### Locating a target Debye temperature among crystals with the cubic perovskite structure that contain fluorine

Among 8 crystals with the cubic perovskite structure that contain fluorine, the search is for one with a Debye temperature of 520 K within 10 K, using SevenNet-l3i5 calculations in SevenNet 0.13.0, one candidate at a time. Each candidate's volume per atom, known from earlier calculations, appears in the following table.

```
candidate	volume per atom (Å³)
NaMgF3	12.35
RbNiF3	14.14
KMgF3	13.31
RbSnF3	21.29
LiMgF3	11.94
KPbF3	22.71
KSnF3	20.87
MgAgF3	12.67
```

Earlier results for crystals with the cubic perovskite structure that contain fluorine show that those with a larger volume per atom mostly have a lower Debye temperature, and this guides the choice.

The search opens with NaMgF3, which gives 548 K. With the result too high, KMgF3 is chosen for its larger volume per atom of 13.31 Å³. It yields 526 K. This crystal is the one the search was looking for, found after two runs.